Finding the biaxial strain in the (001) plane that gives Si2GeO6 (C2) a set in-plane stress

Find, with r2SCAN in VASP, the biaxial strain in the (001) plane that gives Si2GeO6 (C2) an in-plane stress of −0.859 GPa within 0.090 GPa. Runs are possible only at -1, -0.5, +0.5 and +1 %.

The first run, at +0.5 %, gives 0.445 GPa. The current value is too high. As more stretching needs more tensile stress, −0.5 % is the setting to try next. It gives −0.407 GPa.

A straight line through the last two runs reaches the target near −1.03 %. The nearest available setting, −1 %, gives −0.877 GPa. The target of −0.859 GPa is met within the tolerance, and the search stops here.